### A survey of crystals of four elements for a chosen formation energy

To find which of 13 crystals of four elements reaches a formation energy of -2.642 eV/atom within 0.100 eV/atom, the candidates are calculated one after another with GPAW 26.7.0 at the r2SCAN level. The table below gives the mean atomic mass of each candidate, which is known beforehand.

| candidate | structure | mean atomic mass (u) |
|---|---|---|
| Zr2VW3Si3 | Amm2 | 96.6 |
| Pb8TeSe6S | P2/m | 143.2 |
| RbWN2F | P4/mmm | 63.3 |
| Ti2WSiO8 | Pm | 36.3 |
| Y2TaNbO8 | C2 | 48.3 |
| Sr2MgWO6 | P4/mbm | 47.9 |
| Al6SbAs4P | C222 | 51.2 |
| CoPtAsP | Pmm2 | 90.0 |
| Sc9In2SnB3 | P-3m1 | 52.4 |
| AlInAg2Se4 | Pm | 84.2 |
| Hf4PtSnC4 | P3m1 | 107.6 |
| YScAlN3 | Imm2 | 33.8 |
| Mg2SiGeO6 | Cc | 24.5 |

Since earlier results for crystals of four elements show that those with a higher mean atomic mass mostly have a higher formation energy, the mean atomic mass of each candidate offered a guide to where its formation energy would lie.

Zr2VW3Si3 is taken as the first candidate and yields -0.434 eV/atom. As the result exceeds the target, the search turns to a crystal with a lower mean atomic mass, namely YScAlN3 (33.8 u), and obtains -1.639 eV/atom. The value lies above the target, which points to a candidate whose mean atomic mass is lower. For Mg2SiGeO6, with 24.5 u, the result is -2.649 eV/atom. As this result meets the target within the tolerance, this crystal is the one being looked for, and the search was complete after three runs.